The question is at which share of In replaced by Sn the lattice parameter c of In2AsN (R3m) reaches 19.7923 Å, within 0.0200 Å. We answer it with PBEsol calculations in VASP 6.6.1. For this question, the choice is limited to 0, 7.14, 12.5 and 25 %, since those are the only settings at which runs are possible.

A first calculation at 12.5 % returns 19.6458 Å. That is too low, and a single run does not tell us which way to move. A second run at 7.14 % gives 19.7288 Å. A straight line through the last two runs reaches the target at about 3.0 %. The nearest available setting is 0 %, which gives 19.7792 Å. That meets the target within the tolerance, which ends the search after three runs.

Below is the complete list of runs, kept in the order in which they were done.

| share replaced (%) | c (Å) |
|---|---|
| 12.5 | 19.6458 |
| 7.14 | 19.7288 |
| 0 | 19.7792 |